# Matching a prescribed formation energy within a set of crystals that contain nickel

I want to find, among 16 crystals that contain nickel, one with a formation energy of -0.5168 eV/atom, within 0.0300 eV/atom. I compute the candidates one after another with LDA in Quantum ESPRESSO 7.5.

Known values of the mean nearest-neighbour distance, from earlier calculations, for each candidate:

```
candidate    structure  mean nearest-neighbour distance (Å)
NiPd           WC type                               2.5643
FeCo2NiB4           Pm                               1.9324
NiPtRu2          P-6m2                               2.5408
BeNi         CsCl type                               2.2137
Ni4SiGe3        Pmn2_1                               2.2858
Ni2CuRh           Cmmm                               2.5024
NbNiRuSi2        I-4m2                               2.3864
NiPdRuSi6         P3m1                               2.3637
Al2NiCu         P4/mmm                               2.4713
InCoNiCu         F-43m                               2.5157
LaNi2P2         I4/mmm                               2.4199
CaNi2Ge2        I4/mmm                               2.4644
Fe3CoNiPd         Amm2                               2.4500
NiCu3Ag2Sn2         Pm                               2.6164
Ni3Mo             Pmmn                               2.4519
MnAl2Ni         P4/mmm                               2.4687
```

Guide for the search: among crystals that contain nickel, earlier results show that a larger mean nearest-neighbour distance mostly comes with a higher formation energy.

1. I start with InCoNiCu. Its formation energy comes out as 0.1339 eV/atom.
2. Too high. The next candidate has a smaller mean nearest-neighbour distance: BeNi (2.2137 Å). The result is -0.4984 eV/atom.

This is the crystal sought. The search is complete.